The aim of this search is to find the pressure at which the volume per atom of BAs (zinc blende) reaches 12.8 Å³, within 0.1 Å³. Each run is a GFN1-xTB calculation in tblite 0.8.0. Runs are available only at the following settings: 0, 3, 6, 9 and 12 GPa.

The starting point is 0 GPa, and the result there is 13.1 Å³. A result that is too high can be corrected with a known relation, namely that pressure lowers the volume per atom. Following it, the search continues at 6 GPa, which gives 12.6 Å³. The last two results define a straight line that reaches the target at about 3.6 GPa. Since the closest setting available is 3 GPa, the next run uses it and gives 12.8 Å³. That is close enough to the target of 12.8 Å³, and the search stops after three runs.